Using VASP with r2SCAN, we go through 10 films with (110) faces, one at a time, to find an electron affinity of 3.81 eV within 0.07 eV.

Earlier calculations give the band gap of each candidate, listed below.

| candidate | crystal structure | film | band gap (eV) |
|---|---|---|---|
| GaAgSe2(110) | I-42d | 8.4 Å | 1.786 |
| InSb(110) | zinc blende | 9.3 Å | 0.987 |
| YPO4(110) | I4_1/amd | 4.9 Å | 5.073 |
| HfSnO4(110) | I4_1md | 9.6 Å | 2.995 |
| LiF(110) | rock salt | 12.9 Å | 6.976 |
| MgSnAs2(110) | I-42d | 4.3 Å | 1.556 |
| CuBr(110) | zinc blende | 10.1 Å | 1.400 |
| Al2Ga3N5(110) | – | 8 Å, Al at the surface | 0.287 |
| CdSe(110) | zinc blende | 4.3 Å | 2.274 |
| TlCl(110) | rock salt | 11.2 Å | 2.415 |

In earlier results for films with (110) faces, band gap and electron affinity mostly move in opposite directions: a larger band gap tends to mean a smaller electron affinity.

1. Our first calculation is for YPO4(110), and it gives an electron affinity of 2.59 eV.
2. We need to go up, so we try a smaller band gap: TlCl(110) at 2.415 eV, which gives 3.07 eV.
3. Too low. We move to CuBr(110), whose band gap is smaller at 1.400 eV, and get 3.80 eV.

That lies close enough to 3.81 eV, so this is the crystal the search was meant to find.